Finding the strain along [100] under uniaxial stress that gives BiSbS2I2 (Pmn2_1) a chosen volume per atom

The question here is at which strain along [100] under uniaxial stress the volume per atom of BiSbS2I2 (Pmn2_1) reaches 29.49 Å³, to within 0.01 Å³. We answer it with SevenNet-0+D3(BJ) calculations in SevenNet. The runs are restricted to 0, +0.5, +1 and +1.5 %. No other settings can be used.

At 0 %, the first value obtained is 29.45 Å³. As stretching a crystal usually gives it more volume, and the result so far is too low, +1 % is tried next. It yields 29.52 Å³. Drawing a straight line through the last two results puts the target at roughly +0.57 %. We therefore run at +0.5 %, the closest setting available, and get 29.49 Å³. This meets the target of 29.49 Å³ within the tolerance, so no further runs are needed.

Here is the full list of runs from this section, in the order they were run.

| strain (%) | volume per atom (Å³) |
|---|---|
| 0 | 29.45 |
| 1 | 29.52 |
| 0.5 | 29.49 |